This section describes a search among 8 crystals that contain indium for a band gap of 0.809 eV, with a tolerance of 0.060 eV. Calculations are performed with r2SCAN+rVV10 in VASP, one candidate at a time. Relaxed structures from PBE served as input for the calculations reported here. The mean atomic mass of each candidate is already known and is listed in the following table.

| candidate | structure | mean atomic mass (u) |
|---|---|---|
| ScInS3 | Cm | 51.2 |
| ScInN2 | R-3m | 46.9 |
| InGeBiTe4 | I-4m2 | 129.5 |
| GaIn3As4 | P-43m | 89.2 |
| In3SbAsP | Imm2 | 95.4 |
| Li2LuIn | Heusler | 75.9 |
| Ga3In2P5 | R3m | 59.4 |
| In2SbAs | P-4m2 | 106.6 |

In earlier results for crystals that contain indium, the band gap is mostly smaller when the mean atomic mass is higher. The selection of candidates is based on this.

The calculation of In3SbAsP is carried out first and gives 0.000 eV. This result is below the target, so a crystal with a lower mean atomic mass is taken next: ScInS3, whose mean atomic mass is 51.2 u. It gives 1.502 eV. Drawing a straight line through the last two points, the target should sit near a mean atomic mass of 71.6 u. Li2LuIn is nearest among those left, with 75.9 u, and comes out at 0.000 eV. A linear estimate from the last two results places the target near a mean atomic mass of 62.6 u. The closest remaining candidate is Ga3In2P5, at 59.4 u, which yields 1.058 eV. The search was ended at this stage. According to the guiding rule and the values computed so far, a mean atomic mass between 59.4 u and 75.9 u would be required. None of the untried candidates has a mean atomic mass in that range. The closest value, 1.058 eV, was obtained for Ga3In2P5.